The question here is which of 12 films with (010) faces that contain sulfur reaches an ionisation energy of 5.07 eV, give or take 0.03 eV. We calculated the ionisation energy one candidate at a time, using PBEsol in GPAW. Earlier calculations give us the mean nearest-neighbour distance of each candidate, listed in the following table.

```
candidate       crystal structure    film  mean nearest-neighbour distance (Å)
Ge2SeS(010)                    Cm   3.8 Å                               2.4761
Zn3SeS2(010)                 Imm2   5.8 Å                               2.2892
MnCd2S3(010)                 Imm2   6.0 Å                               2.4057
GePbSeS(010)               Pmn2_1  11.5 Å                               2.6149
AgBi2S3Br(010)             P2_1/m   6.0 Å                               2.5456
Zn2BeSeS2(010)               Imm2  16.7 Å                               2.1862
Al3GaS6(010)                   Cm   3.6 Å                               2.2216
GaCuSeS(010)                   Cc   7.7 Å                               2.2769
ZnBeTeS(010)                   Cm   5.8 Å                               2.2166
CuBiS2(010)                  Pnma   5.8 Å                               2.3138
Ag2GeS3(010)               Cmc2_1   3.5 Å                               2.2465
Cu2GeS3(010)                   Cc  11.2 Å                               2.2363
```

Among films with (010) faces that contain sulfur, earlier results show that a lower ionisation energy is mostly found where the mean nearest-neighbour distance is larger. This guided our choice. For GePbSeS(010), our first candidate, we get an ionisation energy of 3.62 eV. Since this is too low, the next candidate should have a smaller mean nearest-neighbour distance. We chose Zn3SeS2(010) (2.2892 Å) and got 5.69 eV. Following a straight line through the last two points, the target should be at a mean nearest-neighbour distance of roughly 2.3868 Å. MnCd2S3(010) (2.4057 Å) is the closest remaining candidate, and it gives 4.87 eV. This is lower than we want, so we went to CuBiS2(010), whose mean nearest-neighbour distance of 2.3138 Å is smaller. We get 5.06 eV. This crystal fits the target of 5.07 eV, and the search ends after four runs.